**Adjusting pressure to reach a target change in volume per atom for Si3Ge (C2/m)**

Goal: a change in volume per atom of -3.955 % for Si3Ge (C2/m), within 0.100 %, by adjusting the pressure. All runs use r2SCAN in VASP. The available settings are 1, 2, 3 and 4 GPa. I cannot run the calculation at any other value.

Starting at 2 GPa, I get -2.075 %. The value is above the target. With a single run I cannot tell which direction lowers it, so I try 4 GPa next and get -3.940 %. The search is complete after two runs, as the result falls within the tolerance.